This section describes a search among 10 point defects in crystals that contain arsenic for a defect formation energy of 2.00 eV, allowing 0.10 eV. Candidates are calculated one at a time with MACE-MPA-0+D3(BJ) in MACE. The following table gives the maximum shift of a host atom for each candidate. All values come from earlier calculations.

| candidate | crystal structure | defect | max. shift of a host atom (Å) |
|---|---|---|---|
| In4AsPN2 | I-42m | P-on-As antisite, cell of 32 atoms | 0.075 |
| GaIn4As5 | R3m | As vacancy (site 1 of 5), cell of 29 atoms | 0.613 |
| InAs | zinc blende | As-on-In antisite, cell of 32 atoms | 0.045 |
| Al3Ga3SbAs5 | P3m1 | Ga-on-Al antisite (site 1 of 3), cell of 36 atoms | 0.021 |
| Ga3AlAs4 | P3m1 | Ga vacancy (site 2 of 3), cell of 31 atoms | 0.281 |
| GaAs | zinc blende | Ga vacancy, cell of 31 atoms | 0.285 |
| Ga5Sb2As2P | R3m | As-on-Ga antisite (site 3 of 5), cell of 30 atoms | 0.101 |
| Al2Ga4AsP5 | Pmm2 | Ga-on-P antisite (site 5 of 5), cell of 48 atoms | 0.118 |
| Al3Ga4As7 | C2 | Ga vacancy (site 1 of 2), cell of 27 atoms | 0.307 |
| Al5AsP4 | I-4 | As vacancy, cell of 39 atoms | 0.401 |

Earlier results for point defects in crystals that contain arsenic show that those with a larger maximum shift of a host atom mostly have a higher defect formation energy. We use this to guide the choice among the candidates.

1. We begin with the Ga vacancy in GaAs, whose defect formation energy comes out at 2.25 eV.
2. This is too high, so the next candidate should have a smaller maximum shift of a host atom. We take the Ga vacancy in Ga3AlAs4, with a maximum shift of a host atom of 0.281 Å, and obtain 2.83 eV.
3. Contrary to the rule of thumb, the Ga vacancy in Ga3AlAs4 takes us further from the target. The maximum shift of a host atom evidently does not decide the matter alone, and we continue. Since the value is too high, we choose the Ga-on-P antisite in Al2Ga4AsP5, which has a smaller maximum shift of a host atom of 0.118 Å. The calculation yields 2.03 eV.

This is close enough to the target of 2.00 eV, so this is the crystal we set out to find.